This section follows a search for the biaxial strain in the (100) plane that gives LaMnSi2 (Cmcm) a mean nearest-neighbour distance of 2.6010 Å, within 0.0020 Å, the mean nearest-neighbour distance being calculated with PBE in VASP. It should be kept in mind that the available settings are restricted to 0, +1.2, +2.4 and +3.6 %, and no calculation can be performed between or beyond them.

The search opens with a run at 0 %, which gives 2.5648 Å.

It is known that stretching a crystal usually moves its atoms apart. With the current value too low, this fixes the side on which the search must continue, and the run with +1.2 % returned 2.5808 Å.

A straight line through the last two runs reaches the target at about +2.7 %. The nearest available setting is +2.4 %, which gives 2.5962 Å.

Since the last step moved towards the target without reaching it, the setting is carried on to +3.6 %, which yields 2.6021 Å.

This meets the target: at +3.6 % the result is 2.6021 Å, after four runs in all.

A complete record of the runs, listed in the order of their execution, is given in the table below.

```
strain (%)  mean nearest-neighbour distance (Å)
0                                        2.5648
1.2                                      2.5808
2.4                                      2.5962
3.6                                      2.6021
```